# Finding the strain along [010] under uniaxial stress that gives AlBP2 (C2/m) the wanted volume per atom

At which strain along [010] under uniaxial stress does the volume per atom of AlBP2 (C2/m) reach 15.33 Å³, within 0.02 Å³? We answer this with rev-vdW-DF2 calculations in VASP 6.6.1. Only -1, 0, +1 and +2 % are available as settings for the runs.

At 0 %, the first calculation yields 15.12 Å³. So far the result is too low. We know that stretching a crystal usually gives it more volume, so the next run uses +1 % and gives 15.23 Å³. The linear estimate from the last two runs points to about +1.9 %, so we run the nearest setting, +2 %, and get 15.33 Å³. This lies within the tolerance, so the search stops here after three runs.

For reference, the next table shows each run from this page in the order in which it was made.

| strain (%) | volume per atom (Å³) |
|---|---|
| 0 | 15.12 |
| 1 | 15.23 |
| 2 | 15.33 |